Search over biaxial strain in the (0001) plane for a given density of Al3CuAg (P3m1)

The runs below seek the biaxial strain in the (0001) plane at which Al3CuAg (P3m1) has a density of 5.13 g/cm³, within 0.01 g/cm³. All of them were carried out with PET-OMat-S in UPET 0.3.1. Calculations in this data set can be run only at -2.4, -1.6, -0.8 and 0 %, and no intermediate settings are available.

Starting at 0 %, the value obtained is 5.07 g/cm³. The value so far was too low, and since stretching a crystal usually lowers its density, the search moved to -0.8 %, which gave 5.11 g/cm³.

Since the last change helped but did not go far enough, the next calculation is placed at -2.4 %, beyond the previous setting. It gives 5.20 g/cm³. The target now lies between the results at -2.4 % and -0.8 %, so the next run is at -1.6 %, between the two, and gives 5.16 g/cm³. Between the neighbouring settings -1.6 % and -0.8 % the result passes the target of 5.13 g/cm³, but neither of them lands within the tolerance, and no setting satisfies the search. The nearest result belongs to -0.8 %, with 5.11 g/cm³. Interpolating linearly between the two gives an estimate of about -1.12 %.

Each run mentioned in this section appears in the table below, arranged in the order of execution.

```
strain (%),density (g/cm³)
0,5.07
-0.8,5.11
-2.4,5.20
-1.6,5.16
```